Which of 11 crystals of three elements has a volume per atom of 23.48 Å³, within 0.50 Å³? To answer this, r2SCAN+D3(BJ)-ATM calculations in the unnamed plane-wave code were run for one candidate at a time. For all candidates, the mean atomic mass was known beforehand:

| candidate | structure | mean atomic mass (u) |
|---|---|---|
| SrSnO3 | Pnma | 50.87 |
| ZnBe3Te4 | P-43m | 75.35 |
| AlInAs2 | P3m1 | 72.91 |
| Rb2PtCl6 | Fm-3m | 64.30 |
| InAu2Sn | P-3m1 | 156.87 |
| KAlO2 | P4_12_12 | 24.52 |
| AlAgSe2 | P6_3/mmc | 73.20 |
| VMoSi4 | C2/m | 43.21 |
| NaAlO2 | P4_12_12 | 20.49 |
| ZrVS4 | P-3m1 | 45.07 |
| GaAlAs2 | P3m1 | 61.64 |

The search drew on earlier results for crystals of three elements, in which a higher mean atomic mass mostly coincided with a larger volume per atom.

First, VMoSi4 was calculated. Its volume per atom came out as 12.83 Å³.

Since the value fell short of the target, ZnBe3Te4 was chosen for its higher mean atomic mass of 75.35 u. Its result was 23.74 Å³.

The match was found here, after two runs.